## Finding the biaxial strain in the (001) plane that gives RbKY2Cd2As4 (Cm) a chosen minimum direct gap

We vary the biaxial strain in the (001) plane for RbKY2Cd2As4 (Cm). The goal is a minimum direct gap of 0.80 eV, within 0.01 eV. The calculations use PBE in SIESTA 5.4.2. The atomic positions and cells had already been relaxed with PBEsol. Only a fixed set of settings is available. These are -1.5, 0, +1.5 and +3 %.

The first setting tried is 0 %. It yields 0.89 eV. The result is above the target. We do not yet know the direction. A second run at +3 % gives 0.70 eV. A linear estimate from the last two runs points to about +1.4 %. We take the nearest setting, +1.5 %. The result is 0.80 eV. The result agrees with 0.80 eV within the tolerance. The search ends after three runs.